### Finding the biaxial strain in the (111) plane that gives WO3 (ReO3 type) a set band gap

We calculate the band gap of WO3 (ReO3 type) with TASK in VASP 6.6.1 at several values of the biaxial strain in the (111) plane until it equals 1.306 eV within 0.007 eV. Structures: relaxed with HSE06 before these calculations. The calculations can be run at 0, +1.2, +2.4 and +3.6 % and at no other setting.

At 0 %: 1.332 eV. With the extreme setting the value is too high, which leaves settings on one side only. +2.4 % comes next and gives 1.257 eV.

A linear estimate puts the target at about +0.8 %, so +1.2 % is next and gives 1.301 eV. This is within the tolerance of the target, so the search ends.